**Searching over the biaxial strain in the (100) plane for a target volume per atom in BaTiO3 (P4mm)**

The task is to find the biaxial strain in the (100) plane at which BaTiO3 (P4mm) has a volume per atom of 12.566 Å³, allowing a deviation of 0.030 Å³. To do so, we perform calculations with PBEsol in VASP 6.6.1. The calculations can be carried out only at the following settings: -1.5, -0.75, 0, +0.75 and +1.5 %.

We begin at 0 % and obtain 12.812 Å³. The current value is too high. From physics we expect the following: stretching a crystal usually gives it more volume. Following this, we continue with -1.5 % and obtain 12.561 Å³. With this result the target is met within the tolerance. In total the search required two runs.